The volume per atom across crystals of space group C2/m: locating a target value

Which of 13 crystals of space group C2/m has a volume per atom of 26.241 Å³ (tolerance 0.700 Å³)? Candidates are evaluated sequentially with r2SCAN in the unnamed plane-wave code. For guidance, the already known mean atomic mass of the candidates is tabulated below.

| candidate | mean atomic mass (u) |
|---|---|
| GeSnTe2 | 112 |
| Sr4TiSnO8 | 46 |
| In3Sn | 116 |
| Ru2Mo | 99 |
| SiGeC | 38 |
| SnPb3Te4 | 156 |
| Cu5Pt | 85 |
| HfW2Si6 | 79 |
| ZnWO3 | 59 |
| LuYO3 | 62 |
| HfTi3N4 | 47 |
| GaInAs2 | 84 |
| YNbO4 | 41 |

For crystals of space group C2/m, a larger volume per atom is mostly found together with a higher mean atomic mass, according to earlier results. Candidates are chosen accordingly.

1. The search starts with YNbO4: 15.294 Å³.
2. The last value lies below the target. Moving to a higher mean atomic mass, Cu5Pt (85 u) is calculated, and 12.214 Å³ is obtained.
3. The rule of thumb fails for Cu5Pt, showing that mean atomic mass is an incomplete guide. Further candidates are evaluated. Since the value is too low, a candidate with a higher mean atomic mass follows, namely In3Sn with 116 u. The calculation gives 26.666 Å³.

As this result lies within tolerance of the target value, this crystal is the one sought.